## Matching a set maximum zone-centre phonon frequency without LO shift within a group of crystals of two elements

Goal: a maximum zone-centre phonon frequency without LO shift of 317.3 cm⁻¹ ± 20.0 cm⁻¹ among 17 crystals of two elements. Candidates are calculated one by one (PBE+rVV10L, VASP).

Already available for all candidates is the mean atomic mass:

\begin{tabular}{lr}
\hline
candidate & mean atomic mass (u) \\
\hline
HfN (rock salt) & 96.2 \\
LiRh (WC type) & 54.9 \\
TiSi (Cmmm) & 38.0 \\
TiAl (P4/mmm) & 37.4 \\
LaZn (CsCl type) & 102.1 \\
LaHg (CsCl type) & 169.8 \\
NbN (rock salt) & 53.5 \\
Ag3Au (Cu3Au type) & 130.1 \\
SiGe (zinc blende) & 50.4 \\
Al2Pt (antifluorite) & 83.0 \\
SnO (P4/nmm) & 67.4 \\
InN (rock salt) & 64.4 \\
TaAl (P4/mmm) & 104.0 \\
GaNi (CsCl type) & 64.2 \\
YB2 (P6/mmm) & 36.8 \\
TiN (rock salt) & 30.9 \\
MgO (rock salt) & 20.2 \\
\hline
\end{tabular}

In earlier results for crystals of two elements, mean atomic masses and maximum zone-centre phonon frequencies without LO shift mostly move in opposite directions, a higher mean atomic mass going with a lower maximum zone-centre phonon frequency without LO shift. This guides the choice.

LaHg comes first and yields 76.4 cm⁻¹. Below the target, so a lower mean atomic mass is needed: TaAl, at 104.0 u, gives 300.8 cm⁻¹. The result meets 317.3 cm⁻¹ within the tolerance, and this crystal is the one looked for.